**Using the strain along [010] under uniaxial stress to reach a target band gap for Na2Bi2SeS3 (Imm2)**

In this example, the question is at which strain along [010] under uniaxial stress the band gap of Na2Bi2SeS3 (Imm2) reaches 1.079 eV, within 0.010 eV. To answer it, we run calculations with HSE06@PBE in GPAW. Before these calculations, the crystal structures had been relaxed with PBE. Keep in mind that runs can only be done at the following settings: -3.6, -2.4, -1.2 and 0 %.

Our first try is at 0 %, and it gives 1.135 eV.

At this point the search has one direction open: the first run used an end setting and its value was too high. So -2.4 % is next, and it gives 0.980 eV.

From the last two runs, a linear estimate puts the target at roughly -0.9 %. We take -1.2 %, the nearest available setting, and obtain 1.081 eV.

That is within the tolerance, so -1.2 % is the answer, with 1.081 eV after three runs.

The table below lists every run described above, in the order in which it was made.

| strain (%) | band gap (eV) |
|---|---|
| 0 | 1.135 |
| -2.4 | 0.980 |
| -1.2 | 1.081 |